We want the biaxial strain in the (001) plane at which PtO2 (Pnnm) has a minimum direct gap of 0.89 eV. A deviation of up to 0.01 eV is acceptable. The calculations use PBE in CP2K 2026.2. Runs are possible only at the settings -2.4, -1.2, 0, +1.2 and +2.4 %.

A first calculation at 0 % yields 0.81 eV. We are below the target. To find the direction, we make a second run at +2.4 %. It yields 0.72 eV. We draw a straight line through the last two results. It meets the target near -2.1 %. We run at -2.4 %, the closest setting, and get 0.93 eV. A linear estimate from the last two runs gives about -1.5 %. The nearest setting we can use is -1.2 %. There the value is 0.86 eV. We cannot hit 0.89 eV with any available setting. The two neighbours -2.4 % and -1.2 % bracket it, but both fall outside the tolerance. The closer one is -1.2 %, which gives 0.86 eV. By linear interpolation, the target corresponds to about -1.7 %.